We want to find the biaxial strain in the (0001) plane at which TaNbCo4 (P-6m2) has an in-plane stress of 3.65 GPa, allowing 0.70 GPa either way. Each run is a calculation with PET-OMat-S in UPET 0.3.1. Runs are available at -1.6, -0.8, +0.8 and +1.6 % and at no other settings.

A first calculation at -0.8 % yields -3.47 GPa. The result is too low, and more stretching needs more tensile stress. Following that, we choose +1.6 % for the next run and obtain 6.06 GPa.

From a linear estimate through the last two runs we get about +0.99 %, so we run at the nearest available setting, +0.8 %. It gives 3.20 GPa. This result is close enough to the target, so the search stops after three runs.